Here, 13 crystals that contain lithium are candidates, and the task is to find one whose maximum zone-centre phonon frequency without LO shift is 243 cm⁻¹, within 20 cm⁻¹. Maximum zone-centre phonon frequency without LO shift is calculated for each in turn with PBE in VASP. For the candidates, earlier calculations provide the bulk modulus listed here.

```json
[
  {"candidate": "Li2LaAl", "structure": "Heusler", "bulk modulus (GPa)": 40.5},
  {"candidate": "LiNiIO6", "structure": "P312", "bulk modulus (GPa)": 65.3},
  {"candidate": "LiAgF2", "structure": "P3m1", "bulk modulus (GPa)": 45.8},
  {"candidate": "NaLi3H4", "structure": "Pmmm", "bulk modulus (GPa)": 31.8},
  {"candidate": "Li2AgAs", "structure": "Cmcm", "bulk modulus (GPa)": 37.2},
  {"candidate": "CaLi2Si", "structure": "P4/mmm", "bulk modulus (GPa)": 28.8},
  {"candidate": "Na3LiI4", "structure": "P-43m", "bulk modulus (GPa)": 11.6},
  {"candidate": "Li2NbAsO6", "structure": "R-3", "bulk modulus (GPa)": 156.7},
  {"candidate": "LiMgAl", "structure": "half-Heusler", "bulk modulus (GPa)": 31.6},
  {"candidate": "LiTaO3", "structure": "Cmcm", "bulk modulus (GPa)": 69.7},
  {"candidate": "Li3In", "structure": "Cu3Au type", "bulk modulus (GPa)": 23.6},
  {"candidate": "LiGa2Ni", "structure": "Heusler", "bulk modulus (GPa)": 87.6},
  {"candidate": "LiCo3C", "structure": "Pm-3m", "bulk modulus (GPa)": 183.4}
]
```

The choice is guided by earlier results for crystals that contain lithium: those with a higher bulk modulus mostly have a higher maximum zone-centre phonon frequency without LO shift.

For the first candidate, LiCo3C, the result is 642 cm⁻¹.

Too high. Next comes LiGa2Ni, whose bulk modulus is lower at 87.6 GPa, and it gives 402 cm⁻¹.

Using a straight line through the last two results, the target bulk modulus is about 24.1 GPa. Among the remaining candidates Li3In is closest, at 23.6 GPa, and yields 361 cm⁻¹.

Na3LiI4 follows, as its bulk modulus of 11.6 GPa is lower and the last result was too high. The result is 252 cm⁻¹.

This is within the tolerance of the target, so this crystal is the one sought.